## Search for the biaxial strain in the (010) plane that gives TaW3Se8 (Pmm2) the wanted strain normal to the plane

The aim is to find the biaxial strain in the (010) plane at which TaW3Se8 (Pmm2) has a strain normal to the plane of 0.698 % (within 0.070 %), using rev-vdW-DF2 calculations carried out with VASP. Only the settings -1.6, -0.8, +0.8 and +1.6 % were accessible in the calculations.

Starting at +1.6 %, the calculation yields -0.669 %.
It is known that a crystal that is stretched in a plane usually gets thinner across it. With the current value too low, -0.8 % is chosen next and yields 0.335 %.
A linear estimate from the last two points puts the target near -1.67 %, so the next run is at -1.6 %, the closest available setting. It yields 0.684 %.
That is close enough to 0.698 %, and the search concludes after three runs.